Sought: the strain along [0001] under uniaxial stress at which MnSe (NiAs type) has a volume per atom of 17.755 Å³, within 0.005 Å³. Calculated with PBEsol in VASP. The settings open to calculation are -0.5, 0, +0.5 and +1 %, and no others.

The search starts at +1 %, with a result of 17.792 Å³. So far the result is too high, and because stretching a crystal usually gives it more volume, the search moves to 0 %: 17.720 Å³. A linear estimate through the last two results gives about +0.49 %. Nearest available is +0.5 %: 17.756 Å³. The result is within the tolerance, and the search stops.